The aim is to find, among 10 crystals of four elements, a crystal with an elastic constant C13 of 112 GPa, accepted within 5 GPa. Each candidate is calculated separately with PET-OMat-S, using UPET.

For each candidate, the volume per atom is already known from previous calculations and is listed below.

```json
[
  {"candidate": "Hf3VWC5", "structure": "R3m", "volume per atom (Å³)": 11.33},
  {"candidate": "TiFeCoPt", "structure": "P4mm", "volume per atom (Å³)": 13.56},
  {"candidate": "HfFeCo3Ni3", "structure": "P4mm", "volume per atom (Å³)": 11.95},
  {"candidate": "HfTiSbP", "structure": "P6_3mc", "volume per atom (Å³)": 19.45},
  {"candidate": "MnCrIr6Si8", "structure": "R3", "volume per atom (Å³)": 13.58},
  {"candidate": "Cd3SnTe2S2", "structure": "P4/mmm", "volume per atom (Å³)": 26.19},
  {"candidate": "MgCd2CuS4", "structure": "P3m1", "volume per atom (Å³)": 23.23},
  {"candidate": "TiRuPb2O6", "structure": "P4/mmm", "volume per atom (Å³)": 12.54},
  {"candidate": "ZrTiVN3", "structure": "P3m1", "volume per atom (Å³)": 10.19},
  {"candidate": "Ni3Pd3Si2Ge", "structure": "P-6", "volume per atom (Å³)": 13.06}
]
```

In earlier results for crystals of four elements, the elastic constant C13 mostly falls as the volume per atom rises, so that a larger volume per atom goes with a lower elastic constant C13. The candidates are chosen accordingly.

The first candidate is MnCrIr6Si8, with a calculated elastic constant C13 of 69 GPa. To bring the value up, the next candidate should have a smaller volume per atom. The choice is ZrTiVN3, at 10.19 Å³, which gives 195 GPa. From the last two points, a straight line predicts a volume per atom of roughly 12.42 Å³. The nearest remaining crystal is TiRuPb2O6, with 12.54 Å³. It yields 114 GPa. That meets the target of 112 GPa within the tolerance, and the search stops after three runs.